Among 12 crystals of the NiAs type, we look for one with a density of 9.359 g/cm³ ± 0.200 g/cm³. Candidates are calculated one by one with SevenNet-0 in SevenNet.

The mean atomic mass of each candidate is already known:

```
candidate  mean atomic mass (u)
ZrS                          62
VAs                          63
TiS                          40
MnBi                        132
MnP                          43
GeSn                         96
ScTe                         86
MnSb                         88
CdTe                        120
NiSb                         90
HfS                         105
CuSe                         71
```

Earlier calculations on crystals of the NiAs type show mean atomic masses and densities rising mostly together: a higher mean atomic mass tends to come with a higher density. The search relies on this. The search starts with NiSb, which yields 8.540 g/cm³. This is too low, so the next candidate has a higher mean atomic mass: GeSn, at 96 u. It gives 6.246 g/cm³. GeSn goes against the rule of thumb, since its result lies further from the target. The mean atomic mass alone does not decide the outcome. To raise the value, the next choice has a higher mean atomic mass: MnBi, with 132 u, giving 9.450 g/cm³. This crystal is the match, and the search concludes.